**Target Young's modulus within crystals of three elements**

Calculations with r2SCAN+D3(BJ) in the unnamed plane-wave code, one candidate at a time, look for a Young's modulus of 412.5 GPa within 10.0 GPa among 10 crystals of three elements.

Each candidate's mean nearest-neighbour distance is already known from earlier calculations:

\begin{tabular}{lr}
\hline
candidate & mean nearest-neighbour distance (Å) \\
\hline
HfGeO4 (Cmmm) & 1.9271 \\
WMoS4 (P-6m2) & 2.4022 \\
Ga2TeSe (R3m) & 2.4955 \\
TiSiO4 (Cmmm) & 1.8161 \\
LiMgBi (half-Heusler) & 2.7883 \\
CdPSe3 (R-3) & 2.3150 \\
CaHfBr6 (Pmma) & 2.8066 \\
Th2SeS5 (Pm) & 2.5055 \\
NbMo3S8 (Imm2) & 2.4102 \\
Na3Li5Se4 (P-43m) & 2.6806 \\
\hline
\end{tabular}

For crystals of three elements, earlier results link a larger mean nearest-neighbour distance mostly to a lower Young's modulus. The choice of candidates follows this.

Candidate 1 is Th2SeS5, with a Young's modulus of 41.4 GPa. Since the result falls short, the next pick has a smaller mean nearest-neighbour distance: TiSiO4 at 1.8161 Å, yielding 406.9 GPa. This crystal is the one looked for, and the search ends here.